Which biaxial strain in the (010) plane gives Si2GeSnO8 (Imm2) the right minimum direct gap

So, for Si2GeSnO8 (Imm2): which biaxial strain in the (010) plane brings its minimum direct gap to 3.21 eV, to within 0.06 eV? We'll work it out with LDA, using VASP 6.6.1. The geometries come from an earlier relaxation with PBEsol. Keep in mind that the choices are -2, -1, 0, +1 and +2 %. We can't do a run at any other setting.

We start at +1 % and get 2.32 eV. We're under the target. To see which way things go, we try -1 %, and that gives 2.90 eV. From a straight line through the last two runs, the target should be around -2.1 %. We run at -2 %, the nearest available setting, and get 3.19 eV. This result meets the target within the tolerance, and with three runs made, we're finished.